## Biaxial strain in its plane needed for a given minimum direct gap of WMoSe4 (single layer)

Which biaxial strain in its plane gives WMoSe4 (single layer) a minimum direct gap of 1.80 eV, within 0.02 eV? Runs with HSE03 in VASP are used to find it. The structures used here come from an earlier relaxation with PBE. Runs are available only at 0, +1, +2 and +4 %.

Run one is at +2 % and gives 1.59 eV. The value is below the target. The direction is not yet known. A second run at 0 % gives 1.80 eV. The target of 1.80 eV is reached within the tolerance. The search ends here after two runs.